For Ti2SiGe (P-6m2), the biaxial strain in the (0001) plane is sought at which the Fermi velocity equals 3.080 ×10⁵ m/s to within 0.010 ×10⁵ m/s. The runs were made in SIESTA with optB88-vdW. The choice of setting is confined to -2.4, -1.6, -0.8 and 0 %, as runs cannot be performed anywhere else.

A first run was made at 0 %, giving 3.199 ×10⁵ m/s.

The first run used an extreme setting and gave too high a value. The search can therefore proceed in one direction only, and -1.6 % is selected next. The result is 3.075 ×10⁵ m/s.

The result lies within the tolerance of the target, and no further runs are made. In total, two runs were required.

The setting that would give exactly 3.080 ×10⁵ m/s is estimated at about -1.535 % by interpolation between the runs.